Which of these 14 crystals of space group R3m comes to a bulk modulus of 20.9 GPa, within 5.0 GPa? Each is calculated in turn with SevenNet-0 using SevenNet 0.13.0. Previous calculations supply the following values of mean nearest-neighbour distance:

| candidate | mean nearest-neighbour distance (Å) |
|---|---|
| Al3Ga2As4P | 2.45 |
| ZrVCN | 2.15 |
| GaAlAs2 | 2.48 |
| Ba3Na2Sr3 | 4.07 |
| Zn2Al2CdO6 | 1.96 |
| GeSnPb6C6 | 2.33 |
| Al5SbP2N2 | 2.11 |
| ZrTaSiC | 2.36 |
| Li2Zn2PN | 2.21 |
| Al2Cd3O6 | 2.05 |
| Si3SnC4 | 1.83 |
| AlGa4SbAs4 | 2.50 |
| Si3GeSnC3 | 1.96 |
| In7As6P | 2.65 |

Within crystals of space group R3m, earlier results link a larger mean nearest-neighbour distance to a lower bulk modulus in most cases. This points the search to the next candidate.

For Al3Ga2As4P, calculated first, the result is 67.5 GPa. This is too high, so a crystal with a larger mean nearest-neighbour distance is next: In7As6P, with 2.65 Å. It gives 42.3 GPa. The result is above the target. We turn to Ba3Na2Sr3, whose mean nearest-neighbour distance is larger at 4.07 Å, and obtain 19.0 GPa. Ba3Na2Sr3 reaches 19.0 GPa, which meets the target of 20.9 GPa. This took three runs in total.